The question is which strain along [010] under uniaxial stress brings the volume per atom of ZrHf2TiS8 (P2/m) to 20.99 Å³, within 0.03 Å³. Calculations with PBE+D3(BJ) in VASP answer it. The set of possible settings is limited to 0, +1.5, +3 and +4.5 %.

Starting at 0 % yields 20.77 Å³.

The value so far is too low. It is known that stretching a crystal usually gives it more volume. This points to +3 %. The run there gave 21.16 Å³.

Fitting a straight line to the last two points puts the target at about +1.7 %. The run at +1.5 %, the nearest option, gives 20.97 Å³.

This is close enough to 20.99 Å³. The search is complete.